The aim of this numerical experiment is to find the strain along [100] under uniaxial stress at which the mean nearest-neighbour distance of KInSeO (Pmm2) reaches 2.3590 Å, within 0.0008 Å, using PBEsol calculations in VASP 6.6.1. Only the settings -2.4, -1.2, 0, +1.2 and +2.4 % are admissible in the runs, which means that the search proceeds over these values alone.

The first run, at 0 %, gives 2.3556 Å. As the current result is too low and stretching a crystal usually moves its atoms apart, the search continues on the side this indicates, with +2.4 %. That run gives 2.3639 Å. From a straight line through the last two points, the target should lie at about +1.0 %. The closest setting that can be used is +1.2 %, which yields 2.3596 Å. That is close enough to the target, so the search stops at this point, having taken three runs.